### Mean nearest-neighbour distance across crystals that contain tantalum: searching for a target value

The question is which of 9 crystals that contain tantalum has a mean nearest-neighbour distance of 2.157 Å, within 0.020 Å. The mean nearest-neighbour distance is calculated with PBEsol in GPAW, one candidate at a time.

For each candidate the mean atomic mass is already available:

| candidate | structure | mean atomic mass (u) |
|---|---|---|
| Ta2CrN3 | P-6 | 76.0 |
| TaWMo | Cmmm | 153.6 |
| TaNbMo2 | C2/m | 116.4 |
| TaN | rock salt | 97.5 |
| TaNbW2Mo4 | R-3m | 128.2 |
| Sc2TaNbAg4 | Pmm2 | 99.4 |
| TiTaAl6 | C2/m | 48.8 |
| TaNbW4 | F-43m | 168.2 |
| TiTa2VSi4 | P2/m | 71.6 |

Looking at earlier results for crystals that contain tantalum, the ones with a higher mean atomic mass mostly show a larger mean nearest-neighbour distance, so the mean atomic mass serves as a guide in the choice. The first candidate is TaWMo, and its mean nearest-neighbour distance comes out at 2.730 Å. The result is above the target, so I moved to a crystal with a lower mean atomic mass, namely Ta2CrN3 (76.0 u). That gives 2.042 Å. Fitting a straight line to the last two results gives a mean atomic mass of about 89.0 u. The remaining candidate closest to that is TaN (97.5 u), and it comes out at 2.189 Å. Result after three runs: no crystal found. What we computed and the rule behind the search both point to a mean atomic mass between 76.0 u and 97.5 u for the crystal we are after. Every untried candidate falls outside that range. The closest was TaN, at 2.189 Å.